We have 9 crystals of three elements and want one with a density of 4.70 g/cm³, give or take 0.30 g/cm³. The density is obtained from MACE-MPA-0 calculations in MACE 0.3.16, for one candidate after another. The candidates and their known mean atomic masses are as follows.

```
candidate  structure  mean atomic mass (u)
BaAu4As2        R-3m                153.58
CoNiSi2       Pmc2_1                 43.45
NbVN2         P4/mmm                 42.97
Ag3Au3Sn2      P-6m2                143.99
La2Ga8Co      P4/mmm                 81.32
Ti2PN         P4/mmm                 35.18
YAgO2          P-6m2                 57.19
CdRe3Ge2      P6/mmm                136.05
Ga4AsN3         Amm2                 49.48
```

Earlier results for crystals of three elements show that those with a higher mean atomic mass mostly have a higher density. This guides the choice of the next candidate.

Our first choice is BaAu4As2. Its density is 11.23 g/cm³. To bring the value down, we pick CoNiSi2, whose mean atomic mass of 43.45 u is lower. This yields 6.08 g/cm³. The result lies above the target. We therefore move to Ti2PN, with a lower mean atomic mass of 35.18 u, and obtain 4.73 g/cm³. That matches 4.70 g/cm³ within the tolerance, so this crystal is the one sought, found after three runs.